Determination of the biaxial strain in the (001) plane that yields a target mean nearest-neighbour distance in GaInN2 (P-4m2)

Calculations with PBEsol in the unnamed plane-wave code are used to find the biaxial strain in the (001) plane at which the mean nearest-neighbour distance of GaInN2 (P-4m2) is 2.021 Å, within 0.001 Å. Runs can be performed at -0.5, 0, +0.5 and +1 % and at no other settings.

At 0 %, the first calculation yields 2.014 Å. The current value is too low. It is known that stretching a crystal usually moves its atoms apart. The search therefore moves to +0.5 %, which yields 2.017 Å. A linear estimate from the last two runs gives about +1.17 %. Since +1 % is the nearest available setting, it is used next, yielding 2.020 Å. The result is within the tolerance, so the search is complete after three runs.